We look among 8 crystals with the half-Heusler structure for a minimum optical phonon frequency of 231.74 cm⁻¹, within 3.00 cm⁻¹. The minimum optical phonon frequency is computed for a single candidate at a time, using PET-MAD-S 1.6+D3(BJ) in UPET. Earlier calculations supply one number per candidate: its bulk modulus. The table gives these numbers.

| candidate | bulk modulus (GPa) |
|---|---|
| HfNF | 234.5 |
| TaRuAs | 199.8 |
| TaRuP | 227.6 |
| ZrPtGe | 150.0 |
| HfPtGe | 163.3 |
| LiHgP | 59.6 |
| TaRuBi | 190.0 |
| HfPtSi | 177.7 |

Earlier results give a useful hint, at least for crystals with the half-Heusler structure. The bulk moduli and minimum optical phonon frequencies mostly move together. So a candidate with a higher bulk modulus likely has a higher minimum optical phonon frequency.

ZrPtGe comes first. It gives 183.97 cm⁻¹.

The result is below the target. We turn to a crystal with a higher bulk modulus: HfNF, at 234.5 GPa. Its result is 232.45 cm⁻¹.

This is the crystal the search was looking for.